Among 11 crystals that contain phosphorus, I looked for one with a minimum direct gap of 2.1 eV to within 0.1 eV. The calculations were done with PBEsol in VASP 6.6.1, one candidate at a time. These values were computed on structures that had already been relaxed with PBE.

We already know the mean atomic mass of all the candidates. They are listed here:

```
candidate   structure  mean atomic mass (u)
Al2AsP             Cm                 39.96
TaBiP4O10          Pc                 42.11
Al2In3P5          R3m                 55.33
NaSrP           P-62m                 47.19
Al5As2P3          R3m                 37.77
SrPSe3         P2_1/c                 71.10
Pt3PO4F3           R3                 67.02
BP               R-3m                 20.89
Sn3PO4F3           R3                 46.19
AlGa4In3P8         Pm                 56.13
Ga4AsP3          Amm2                 55.84
```

The choice was guided by earlier results for crystals that contain phosphorus, where those with a higher mean atomic mass mostly had a smaller minimum direct gap. Starting with TaBiP4O10, the result was 1.3 eV. Too low, so the search moved to a lower mean atomic mass. The next candidate, BP with 20.89 u, gave 2.3 eV. Too high, so the search moved to a higher mean atomic mass. The next candidate, Al5As2P3 with 37.77 u, gave 2.1 eV. That matches the target of 2.1 eV within the tolerance, so this is the crystal I was looking for. It took three runs to find it.